The search asks which of 11 films that contain sulfur has a work function of 5.468 eV, within 0.080 eV. The work function is calculated with LDA in SIESTA 5.4.2, one candidate at a time. Earlier calculations supply the mean nearest-neighbour distance of the candidates, and the table below gathers these values.

```json
[
  {"candidate": "ZnNiS4(010)", "crystal structure": "P2_1/c", "film": "8.6 Å", "mean nearest-neighbour distance (Å)": 2.177},
  {"candidate": "BaNiS2(100)", "crystal structure": "P4/nmm", "film": "10.8 Å", "mean nearest-neighbour distance (Å)": 2.428},
  {"candidate": "CdS(110)", "crystal structure": "rock salt", "film": "9.5 Å", "mean nearest-neighbour distance (Å)": 2.598},
  {"candidate": "Cr3Te2S(10-10)", "crystal structure": "–", "film": "10 Å, S at the surface", "mean nearest-neighbour distance (Å)": 2.651},
  {"candidate": "Ni3TeS2(001)", "crystal structure": "–", "film": "14 Å, Te at the surface", "mean nearest-neighbour distance (Å)": 2.281},
  {"candidate": "Ru2SO3(100)", "crystal structure": "–", "film": "9 Å, S at the surface", "mean nearest-neighbour distance (Å)": 1.963},
  {"candidate": "TiS(11-20)", "crystal structure": "WC type", "film": "8.1 Å", "mean nearest-neighbour distance (Å)": 2.395},
  {"candidate": "NiS(11-20)", "crystal structure": "NiAs type", "film": "5.1 Å", "mean nearest-neighbour distance (Å)": 2.203},
  {"candidate": "Ir2SO3(100)", "crystal structure": "–", "film": "9 Å, S at the surface", "mean nearest-neighbour distance (Å)": 1.986},
  {"candidate": "ScS(001)", "crystal structure": "rock salt", "film": "10.3 Å", "mean nearest-neighbour distance (Å)": 2.500},
  {"candidate": "Ni3S2(0001)", "crystal structure": "R32", "film": "4.7 Å", "mean nearest-neighbour distance (Å)": 2.163}
]
```

Earlier results for films that contain sulfur show that those with a larger mean nearest-neighbour distance mostly have a smaller work function, and this guided the choice of candidates.

For CdS(110), the first crystal tried, the result is 4.942 eV.

Being below the target, this calls for a smaller mean nearest-neighbour distance. The next candidate is therefore BaNiS2(100), whose mean nearest-neighbour distance of 2.428 Å leads to 3.962 eV.

With BaNiS2(100), the result moved the wrong way despite the rule of thumb, so other factors besides the mean nearest-neighbour distance play a part. The search is continued. Since the value lies below the target, the search moves to a smaller mean nearest-neighbour distance and takes Ir2SO3(100) (1.986 Å), which yields 5.598 eV.

That result is too high, so the next candidate is a crystal with a larger mean nearest-neighbour distance: Ni3S2(0001), whose mean nearest-neighbour distance is 2.163 Å. It gives 5.505 eV.

This crystal is therefore the one the search was looking for, found after four runs.